Among 9 crystals that contain selenium, we look for a bulk modulus of 59.89 GPa, allowing a tolerance of 0.90 GPa. The bulk modulus is computed with SevenNet-0 in SevenNet 0.13.0, one candidate at a time. Earlier calculations provide the volume per atom for every candidate. These values are collected below.

```
candidate             volume per atom (Å³)
Sn6Te5Se (C2/m)                      32.03
Mg3Zn2CdSe3S3 (P31m)                 24.33
Zn5Te3Se2 (Cm)                       27.09
MgCu2SiSe2S2 (Fmm2)                  20.64
ZnCuSe2 (R3m)                        22.37
CdPb5Se6 (C2/m)                      28.95
Ti2NiSe2S2 (C2/m)                    17.16
HfTiSe4 (Pc)                         23.16
Mg4Ta2Se9 (P-3c1)                    23.54
```

For crystals that contain selenium, earlier results indicate that the bulk modulus is mostly lower when the volume per atom is larger. The search makes use of this.

The search begins with Mg4Ta2Se9. Its bulk modulus is 50.76 GPa. Since the result is too low, the next candidate should have a smaller volume per atom. We choose MgCu2SiSe2S2, with 20.64 Å³, and obtain 64.61 GPa. A linear estimate from the last two results places the target near a volume per atom of 21.63 Å³. The closest remaining candidate is ZnCuSe2 (22.37 Å³), which yields 60.28 GPa. The search thus ends with this crystal, which meets the target within the tolerance.